Search among crystals of space group Cmmm for a crystal with the wanted density

The question is which of 12 crystals of space group Cmmm has a density of 6.82 g/cm³, to within 0.40 g/cm³. The density is calculated for one candidate at a time with PBE in VASP.

Known values of mean atomic mass for all candidates:

```
candidate  mean atomic mass (u)
BeTeS4                     44.1
Nd2Y2Cl                   100.3
TiMoTe3                   105.3
TaN                        97.5
PbC                       109.6
Ir4W                      190.5
MgTi2N                     33.5
Sb2Se3                     96.1
NbAl2B3                    29.9
Si6Ge                      34.4
Be4Se                      23.0
Li4TaO                     37.5
```

The choice is steered by earlier results for crystals of space group Cmmm, in which mean atomic mass and density mostly rise together, a higher mean atomic mass going with a higher density. First up is Be4Se, which gives 3.02 g/cm³. As the result is below the target, the next candidate should have a higher mean atomic mass. Li4TaO, at 37.5 u, comes out at 5.19 g/cm³. By a linear estimate the target sits at a mean atomic mass of about 48.4 u, so the next candidate is BeTeS4, with 44.1 u, the nearest of those left. Result: 3.67 g/cm³. With BeTeS4 the value moved away from the target rather than towards it, which shows that mean atomic mass is not the whole story. The search continues. As the result is below the target, the next candidate should have a higher mean atomic mass. Sb2Se3, at 96.1 u, comes out at 3.72 g/cm³. Since that is too low, PbC is run next for its higher mean atomic mass (109.6 u). It gives 7.04 g/cm³. That matches the target of 6.82 g/cm³. Search closed after five runs.